Finding the biaxial strain in its plane that gives GeSnPbTe4 (single layer) the wanted mean nearest-neighbour distance

This search looks for the biaxial strain in its plane that gives GeSnPbTe4 (single layer) a mean nearest-neighbour distance of 2.9813 Å, within 0.0020 Å. All runs use PET-OMat-S in UPET. Runs can only be done at the following settings: -0.8, 0, +0.8 and +1.6 %.

We start at 0 % and get 2.9685 Å.

Running +1.6 % next gives 2.9847 Å. The choice of side comes from the fact that stretching a crystal usually moves its atoms apart, and the value before it was too low.

Since the target falls between 0 % and +1.6 %, the next run is at +0.8 %, in between. The result is 2.9766 Å.

No setting hits the target here. +0.8 % and +1.6 % sit next to each other and their results bracket 2.9813 Å, yet both miss the tolerance. The nearest one is +1.6 %, at 2.9847 Å, and interpolating linearly between them puts the target at roughly +1.26 %.